Search among films that contain silicon for a given work function

Search among 12 films that contain silicon for a work function of 4.619 eV, within 0.040 eV. Each candidate is calculated separately with PBEsol, using GPAW. Earlier calculations give the mean nearest-neighbour distance for each candidate, as listed below.

| candidate | crystal structure | film | mean nearest-neighbour distance (Å) |
|---|---|---|---|
| Ta3Nb3Si2C4(10-10) | – | 8 Å, Si at the surface | 2.25 |
| ZrCo2Si2(100) | I4/mmm | 7.4 Å | 2.33 |
| CoCuSi2(010) | Pmc2_1 | 11.3 Å | 2.29 |
| CoPtSiGe(010) | Pmc2_1 | 12.1 Å | 2.31 |
| Ti2Si3Ge(100) | C2 | 8.4 Å | 2.54 |
| TaVSi4(0001) | – | 8 Å, Ta at the surface | 2.50 |
| Si2GeC(11-20) | P3m1 | 8.7 Å | 2.00 |
| VW2Si6(010) | Immm | 3.9 Å | 2.49 |
| TiSi2(100) | Fddd | 4.8 Å | 2.45 |
| WSiGe(110) | I4mm | 9.2 Å | 2.55 |
| Ba3Ca2Si10(11-20) | – | 10 Å, Ca at the surface | 2.72 |
| TiSiGe(110) | F222 | 8.4 Å | 2.53 |

Among films that contain silicon, a larger mean nearest-neighbour distance has mostly gone with a smaller work function in earlier results. The search uses this as a guide.

The first candidate is TiSiGe(110). Its work function comes out at 4.066 eV. The last result is too low, so the next candidate has a smaller mean nearest-neighbour distance: Ta3Nb3Si2C4(10-10), with 2.25 Å. It gives 4.995 eV. A line through the last two points meets the target at a mean nearest-neighbour distance of about 2.36 Å. ZrCo2Si2(100), with 2.33 Å, lies closest and yields 4.596 eV. This is the crystal that was looked for. The search took three runs.